# Finding the right thickness of a film with (010) faces for a chosen density of states near the Fermi level in CoNiSi2 (Pmc2_1)

We look for the thickness of a film with (010) faces that gives CoNiSi2 (Pmc2_1) a density of states near the Fermi level of 0.738 states/eV per atom, within 0.020 states/eV per atom. Each run is a PBEsol calculation in VASP 6.6.1. Runs were possible at a fixed set of settings only. These were 5.7, 11.5, 17.2 and 23 Å.

A first calculation at 17.2 Å gives 0.416 states/eV per atom. That is too low. One run does not show which way to go, so we try 11.5 Å. It gives 0.491 states/eV per atom.

That step went the right way but not far enough. So we go on to 5.7 Å. It gives 0.746 states/eV per atom. That is within the tolerance, and the search ends.